**Searching among crystals of three elements for a chosen shear modulus**

Calculations with PET-OMAD-S, run in UPET, are used here to find which of 12 crystals of three elements has a shear modulus of 11.08 GPa, within a tolerance of 2.00 GPa, testing one candidate at a time.

Here is the volume per atom for each candidate, as found in earlier calculations.

| candidate | structure | volume per atom (Å³) |
|---|---|---|
| La3SiI5 | P-1 | 39.08 |
| InSbS2 | R-3m | 23.64 |
| Li2AuGe | F-43m | 14.47 |
| NaHgP | P6_3mc | 25.11 |
| Mg4SiSn | P4/mmm | 23.22 |
| TiAlPt2 | P4mm | 15.47 |
| TiPt2Si | Pmc2_1 | 14.91 |
| Sr6Ca5La3 | Pm | 43.26 |
| YSc3P4 | R-3m | 19.05 |
| Ge2SnPb3 | P3m1 | 33.62 |
| KAuF4 | I4/mcm | 17.24 |
| Sc5InN6 | P-3m1 | 11.38 |

Previous results for crystals of three elements point to a pattern. Those with a larger volume per atom tend to have a lower shear modulus, and this pattern steers the search.

Starting with Li2AuGe, we find a shear modulus of 30.76 GPa. This is too high, so the next candidate should have a larger volume per atom: YSc3P4, with 19.05 Å³. It gives 62.34 GPa. The rule of thumb does not hold for YSc3P4, whose result moved away from the target. Other things besides the volume per atom matter, so the search continues. To bring the value down toward the target, we take La3SiI5, with a larger volume per atom of 39.08 Å³. Its result is 5.19 GPa. A straight line through the last two results puts the target at a volume per atom of about 37.02 Å³. Of the candidates left, Ge2SnPb3 comes nearest (33.62 Å³), and it gives 11.57 GPa. This result is within the tolerance, and so this crystal is the answer to the search.